The question is which of 12 crystals of three elements has a longitudinal speed of sound of 5.17 km/s, within 0.20 km/s. The longitudinal speed of sound is calculated with r2SCAN+rVV10 in the unnamed plane-wave code, one candidate after the other.

The mean atomic mass is already known for each candidate:

```
candidate         mean atomic mass (u)
Ca4Sb2O (I4/mmm)                 59.98
WMo2O9 (Cmmm)                    43.31
Ca4P2O (I4/mmm)                  34.04
WPbSe4 (I4_1/a)                 117.82
WPbO4 (I4_1/a)                   75.84
Ca4Bi2O (I4/mmm)                 84.90
Ca4As2O (I4/mmm)                 46.59
Ti4CN3 (Pm-3m)                   30.69
Ca2PbO4 (Pbam)                   50.19
Al4As3P (Amm2)                   45.46
SrSb2O6 (P-31m)                  47.46
SrSeO3 (P2_1/m)                  42.92
```

For crystals of three elements, earlier results link the two properties. Those with a higher mean atomic mass mostly have a lower longitudinal speed of sound. The next candidate is chosen on this basis.

We start with Ti4CN3. It gives 10.54 km/s. This is too high. So a crystal with a higher mean atomic mass is next: Ca4Bi2O, with 84.90 u. It gives 4.25 km/s. A linear estimate from the last two results gives a mean atomic mass of about 76.97 u. The closest remaining candidate is WPbO4, at 75.84 u. The result is 3.72 km/s. The result for WPbO4 does not follow the rule of thumb. So mean atomic mass does not explain everything. The search continues. We need a higher value and therefore a lower mean atomic mass. The next candidate, Ca4Sb2O (59.98 u), yields 5.19 km/s. This crystal meets the target of 5.17 km/s. The search ends here.